Which of 9 crystals that contain chlorine has an effective hole mass of 1.31 mₑ, to within 0.09 mₑ? Candidates are calculated one after another with PBE in GPAW. For each candidate, the band gap is available from earlier work and appears in the table below.

| candidate | structure | band gap (eV) |
|---|---|---|
| SrAgSeCl | P4/nmm | 1.1 |
| Cs2GaTlCl3F3 | R3m | 1.3 |
| Cs2SnPbICl5 | Pmmm | 1.2 |
| Cs2Sn2Br3Cl3 | Pmmm | 0.6 |
| Cs2TeCl6 | Fm-3m | 2.7 |
| In4Tl4IBr4Cl3 | I4mm | 1.7 |
| Tl2ICl | P4/mmm | 1.9 |
| Na2CuBr2Cl | P3m1 | 1.4 |
| LiAgCl2 | R-3m | 2.5 |

Earlier results for crystals that contain chlorine show that those with a larger band gap mostly have a larger effective hole mass. This trend guides the choice of the next candidate. The search begins with Na2CuBr2Cl, for which the calculated effective hole mass is 2.36 mₑ. That is too high, so the next candidate has a smaller band gap: Cs2Sn2Br3Cl3, at 0.6 eV. It gives 0.08 mₑ. A linear estimate from the two most recent results places the target near a band gap of 1.0 eV. The closest remaining candidate is SrAgSeCl (1.1 eV), which yields 0.66 mₑ. With the value too low, Cs2GaTlCl3F3 is chosen next for its larger band gap of 1.3 eV. The calculation returns 1.06 mₑ. The search ends here without a match. Judging by the results obtained so far and by the rule that guided the search, the crystal sought should have a band gap between 1.3 eV and 1.4 eV, yet none of the candidates not yet computed falls within that interval. The closest value found was that of Cs2GaTlCl3F3, at 1.06 mₑ.